### Which of the crystals of two elements has the transverse speed of sound we are after?

Using PET-OMat-S in UPET 0.3.1, we look for a crystal with a transverse speed of sound of 2.70 km/s, within 0.10 km/s, among 10 crystals of two elements. The candidates are calculated one by one.

Each candidate comes with a known mean atomic mass, shown in this table.

| candidate | structure | mean atomic mass (u) |
|---|---|---|
| FePb2 | rutile | 156.75 |
| MgTe | rock salt | 75.95 |
| Li2S | antifluorite | 15.31 |
| TiO2 | Pbcn | 26.62 |
| ZnS | zinc blende | 48.72 |
| AlAs | Pa-3 | 50.95 |
| Si7Ge | P-4m2 | 33.65 |
| GeO2 | R32 | 34.88 |
| Ta2Cu3 | I4/mmm | 110.51 |
| Fe5Co2 | C2/m | 56.73 |

Among crystals of two elements, earlier results show the transverse speed of sound mostly falling as the mean atomic mass rises: a higher mean atomic mass usually means a lower transverse speed of sound. This guides the search.

For Fe5Co2, our first candidate, the calculation gives 3.20 km/s. That is too high, so the next candidate should have a higher mean atomic mass: Ta2Cu3, with 110.51 u. It gives 1.71 km/s. A linear estimate gives a mean atomic mass of about 74.78 u for the target. The nearest remaining candidate is MgTe (75.95 u), which gives 2.59 km/s. This is where the search stops without a match. Going by the results so far and the rule we used to pick candidates, the crystal we want should have a mean atomic mass between 56.73 u and 75.95 u. None of the untried candidates falls in that window. The closest we got was MgTe, with 2.59 km/s.